A wanted longitudinal speed of sound within a set of crystals of space group R3m

We have 14 crystals of space group R3m and want one with a longitudinal speed of sound of 5.2 km/s, give or take 0.1 km/s. The longitudinal speed of sound is calculated with PET-OMat-S, using UPET, for one crystal at a time.

Here are the candidates together with their known mean atomic mass.

| candidate | mean atomic mass (u) |
|---|---|
| Ta2Nb3V2C7 | 59.0 |
| MnCo2Pd2 | 77.1 |
| LiCrSeS | 42.5 |
| Al2In5Sb2P5 | 73.3 |
| ZrNbSiC | 56.1 |
| SiGePbC | 80.0 |
| BaZrPCl | 73.7 |
| Al2CoCu2 | 48.0 |
| MgCd4Te4Se | 106.3 |
| CoRu3Mo3 | 92.9 |
| Sc3HfRu8 | 93.5 |
| GaIn4Sb3As2 | 104.4 |
| Cs2Rb2Au7Sn2 | 157.9 |
| TiWMoC2 | 70.3 |

Among crystals of space group R3m, a higher mean atomic mass has mostly gone with a lower longitudinal speed of sound in earlier results. This tells us where to look first. For ZrNbSiC, our first candidate, the calculation gives 5.8 km/s. That is too high, so we turn to a crystal with a higher mean atomic mass: TiWMoC2, with 70.3 u. It gives 6.3 km/s. Here the rule of thumb fails: TiWMoC2 takes us further from the target. The mean atomic mass alone does not decide the result, but we continue. To bring the result down, we pick a crystal with a higher mean atomic mass, namely Sc3HfRu8 at 93.5 u. The calculation gives 5.3 km/s. This crystal is the one we were looking for, since its result lies within the tolerance of the target.